Using MACE-MPA-0 in MACE 0.3.16, we look for a crystal with a mean nearest-neighbour distance of 2.4519 Å, within 0.0300 Å, among 14 crystals of space group Pmmm. The candidates are calculated one by one. Before starting, here is the mean atomic mass of every candidate:

| candidate | mean atomic mass (u) |
|---|---|
| Na3InO2 | 36.0 |
| ZnCuSO | 44.2 |
| FeNiPdPt | 104.0 |
| SiGeSn6O16 | 44.5 |
| TiTaSiGe | 82.4 |
| MgZnO2 | 30.4 |
| NaZnHBr2 | 49.8 |
| MgZnCdSnO4 | 48.1 |
| Ga2Co3Ag3 | 80.0 |
| CoNiRu2 | 79.9 |
| Sc2ZrAs2S2 | 56.4 |
| FeNi2Pt | 92.1 |
| VMnB4 | 24.9 |
| Mg3SiTe | 45.7 |

For crystals of space group Pmmm, a higher mean atomic mass mostly goes with a larger mean nearest-neighbour distance, according to earlier results. This helps us decide which candidate to try.

For ZnCuSO, our first candidate, the calculation gives 2.1232 Å.

That is too low, so the next candidate should have a higher mean atomic mass: Ga2Co3Ag3, with 80.0 u. It gives 2.5996 Å.

That is too high, so the next candidate should have a lower mean atomic mass: Sc2ZrAs2S2, with 56.4 u. It gives 2.6222 Å.

Sc2ZrAs2S2 does not follow the rule of thumb and moves us away from the target. The mean atomic mass is only a rough guide, so we carry on. We need a lower result, which points to a lower mean atomic mass. SiGeSn6O16, with 44.5 u, gives 1.9524 Å.

From a linear estimate based on the last two runs, the target should lie at a mean atomic mass near 53.4 u. The closest candidate left is NaZnHBr2, with 49.8 u. Its result is 2.4429 Å.

That is close enough to the target of 2.4519 Å, so the search ends with this crystal after five runs.